Matching a desired work function among films with (110) faces

One of 16 films with (110) faces is wanted with a work function of 4.035 eV, within 0.070 eV. Candidates are calculated one at a time with PBEsol, using Quantum ESPRESSO.

What earlier calculations tell us about the mean nearest-neighbour distance of the candidates is summarised in this table.

```
candidate         crystal structure                    film  mean nearest-neighbour distance (Å)
Fe2CoNi(110)                 P4/mmm                   6.1 Å                                2.377
ScAg(110)                 CsCl type                  14.4 Å                                2.853
Al3Cu(110)                   P4/mmm                   7.9 Å                                2.593
CoNiSi2(110)                 P4/mmm                   5.9 Å                                2.341
TiGa(110)                    P4/mmm                   9.8 Å                                2.741
Ti(110)                         fcc                   7.2 Å                                2.774
AlCu(110)                    P4/mmm                   7.9 Å                                2.549
Al5Ni2IrRu2(110)               P4mm                   4.2 Å                                2.495
Fe2CoPt(110)                   Pmmm                   8.5 Å                                2.433
Fe2CoNi2(110)                  I4mm                   6.9 Å                                2.412
YScN2(110)                   P4/mmm                   9.4 Å                                2.229
TiTaRu2(110)                 P4/mmm                   6.5 Å                                2.628
SrB6(110)                     Pm-3m                   8.8 Å                                1.867
AlGa2InCu2(110)                   –  8 Å, In at the surface                                2.490
ZrTiS2(110)                    P4mm                   4.9 Å                                2.469
SrSi2(110)                 I4_1/amd                   4.7 Å                                2.594
```

In earlier calculations on films with (110) faces, a larger mean nearest-neighbour distance has mostly been accompanied by a smaller work function, which gives the search a sensible direction.

For CoNiSi2(110), the first crystal tried, the result is 4.910 eV.

Since the value is above the target, the search moves to a crystal with a larger mean nearest-neighbour distance, namely TiTaRu2(110) (2.628 Å), which gives 4.681 eV.

That is too high, so the next candidate should have a larger mean nearest-neighbour distance: ScAg(110), with 2.853 Å. It gives 3.687 eV.

A linear estimate places the target at a mean nearest-neighbour distance of around 2.774 Å, so the next candidate is Ti(110), whose mean nearest-neighbour distance is 2.774 Å. It gives 3.376 eV.

Ti(110) breaks the rule of thumb by moving away from the target, so more than the mean nearest-neighbour distance must be at work. The search continues nonetheless. Since the value is below the target, the search moves to a crystal with a smaller mean nearest-neighbour distance, namely TiGa(110) (2.741 Å), which gives 4.080 eV.

That is within the tolerance, so this crystal is the one the search was looking for, found after five runs.